At which strain along [0001] under uniaxial stress does the band gap of Ba2LaTaO6 (R-3) reach 3.544 eV, within 0.006 eV? Runs with PBE in SIESTA answer this. The choice is limited to -2.25, -1.5, -0.75 and 0 %, since calculations are possible at these settings and at no others.

Starting at 0 %, the result is 3.596 eV. The first run used the setting at one end of the range, and its result was too high. Only settings on one side remain, so the next run used -1.5 %, which gave 3.526 eV. Since the target falls between the results at -1.5 % and 0 %, the next run is at -0.75 %, between them. It gives 3.558 eV. No available setting meets the tolerance. The target of 3.544 eV falls between the results of the adjacent settings -1.5 % and -0.75 %, with -0.75 % the closer at 3.558 eV. By linear interpolation the target would be reached at about -1.08 %.